At what biaxial strain in the (010) plane does the density of PbSO3 (P2_1/m) reach 6.46 g/cm³, to within 0.01 g/cm³? We answer this with calculations using PET-MAD-S 1.6 in UPET 0.3.1. The set of available settings is limited to 0, +0.75, +1.5 and +2.25 %.

At +1.5 %, the first calculation gives 6.34 g/cm³. Our value is too low. It is known that stretching a crystal usually lowers its density, so the search continues with 0 %. This gives 6.46 g/cm³. That is within the tolerance, so the search finishes after two runs.